## Adjusting pressure to reach a chosen lattice parameter a for HfTiO4 (I-4m2)

This search looks for the pressure giving HfTiO4 (I-4m2) a lattice parameter a of 3.898 Å, with a tolerance of 0.003 Å. Each run is a PBE+U calculation in SIESTA. The set-up allows 0, 5, 10 and 15 GPa only, so any answer has to come from one of these.

We begin at 0 GPa, which gives 3.941 Å.

10 GPa was chosen next because pressure usually shortens the lattice parameters and the last value was too high. It comes out at 3.897 Å.

That is near enough to 3.898 Å. Search finished after two runs.